## Finding the strain along [001] under uniaxial stress that gives SiO2 (Pna2_1) a chosen volume per atom

At which strain along [001] under uniaxial stress does the volume per atom of SiO2 (Pna2_1) reach 15.862 Å³ within 0.020 Å³? Determined by calculations with Tersoff in LAMMPS. Calculations can be run at -3, -1.5, 0, +1.5 and +3 % and at no other settings.

Starting at -1.5 %, the result is 15.656 Å³. Current value: too low. Because stretching a crystal usually gives it more volume, the search moves to 0 % and obtains 15.750 Å³.

The last two runs, joined by a straight line, put the target near +1.8 %. At +1.5 %, the closest setting available: 15.854 Å³. That matches 15.862 Å³ within tolerance, and the search stops here, after three runs.